Mean nearest-neighbour distance of ZnCd3S4 (Pm) as a function of biaxial strain in the (001) plane

We sought the biaxial strain in the (001) plane at which the mean nearest-neighbour distance of ZnCd3S4 (Pm) reaches 2.4529 Å within 0.0008 Å, using PET-MAD-S 1.6 calculations in UPET. Calculations are available only at the following settings: -1, -0.5, 0, +0.5 and +1 %.

The first setting, 0 %, gives a value of 2.4488 Å. It is known that stretching a crystal usually moves its atoms apart. As the value so far was too low, the search moved to +1 %, where the result was 2.4565 Å. A linear estimate from the last two results places the target near +0.53 %. At the closest available setting, +0.5 %, we obtain 2.4526 Å. With the target of 2.4529 Å reproduced within the tolerance, the search is complete.